Picking one of the films that contain phosphorus by its ionisation energy

To find which of 10 films that contain phosphorus had an ionisation energy of 5.12 eV (tolerance 0.03 eV), I calculated the ionisation energy candidate by candidate using VASP 6.6.1 with r2SCAN+D4. The crystal structures had been relaxed with PBE before these calculations. The band gap of each candidate was already known from earlier calculations:

| candidate | crystal structure | film | band gap (eV) |
|---|---|---|---|
| Al5As2P3(100) | – | 8 Å, As at the surface | 1.67 |
| Al2AsP(110) | – | 8 Å, As at the surface | 1.52 |
| Al8BiSbAs4P2(11-20) | – | 8 Å, Bi at the surface | 1.17 |
| Al2PN(110) | – | 8 Å, N at the surface | 1.01 |
| Al5SbAsP3(100) | – | 8 Å, Sb at the surface | 1.52 |
| AlP(110) | – | 8 Å, P at the surface | 1.79 |
| GaInAsP(11-20) | P3m1 | 8.3 Å | 1.71 |
| AlB2P3(110) | Cmc2_1 | 15.5 Å | 1.12 |
| Al2SbP(110) | – | 8 Å, Sb at the surface | 0.39 |
| Al4SbAs2P(11-20) | – | 8 Å, Sb at the surface | 1.22 |

Among films that contain phosphorus, earlier results showed band gap and ionisation energy mostly rising together: a larger band gap usually meant a higher ionisation energy. This guided the choice.

My first pick was AlP(110), with a result of 6.05 eV.

The result was above the target, so the next candidate needed a smaller band gap. I chose AlB2P3(110) (1.12 eV), which gave 5.17 eV.

Joining the last two results with a straight line gave about 1.08 eV for the band gap needed. I picked Al2PN(110) (1.01 eV), the nearest one left, and got 5.13 eV.

The result was within the tolerance, so the search among the crystals ended here after three runs.